For ZnBeO2 (P3m1), the biaxial strain in the (0001) plane giving a density of 4.61 g/cm³ (within 0.01 g/cm³) is determined by PBE calculations in VASP. Runs can be made at -1.5, -0.75, 0, +0.75 and +1.5 % and at no other settings.

A first run at +1.5 % gives 4.51 g/cm³. As the value is too low and stretching a crystal usually lowers its density, the next run uses 0 %. The result is 4.61 g/cm³. This is within tolerance of the target, 4.61 g/cm³, and the search ends after two runs.